Identifying a crystal with a given volume per atom among crystals of space group P-43m that contain nitrogen

Sequential PBE calculations in VASP are used to identify, among 14 crystals of space group P-43m that contain nitrogen, a crystal with a volume per atom of 15.74 Å³ within 0.30 Å³.

Prior values of mean atomic mass for every candidate are given in the table below.

```
candidate  mean atomic mass (u)
CrAl3N4                    23.6
Ga4SbN3                    55.3
Ga3N4                      37.9
Si7N                       26.3
ZrTa3N4                    86.3
Ta4N                      147.6
Nb3N4                      47.8
W3N4                       86.8
LiGe4N3                    42.4
H4BrN                      16.3
Ga4AsN3                    49.5
Al4As3N                    43.3
Si4BN3                     20.6
Al4AsN3                    28.1
```

Previous results for crystals of space group P-43m that contain nitrogen establish a tendency for the volume per atom to be larger where the mean atomic mass is higher. The search makes use of this.

The search starts with ZrTa3N4: 17.25 Å³. The next candidate, Ga4SbN3, has a lower mean atomic mass of 55.3 u, chosen because the last result was too high. Its result is 15.61 Å³. With this result, the crystal matching the target of 15.74 Å³ is found.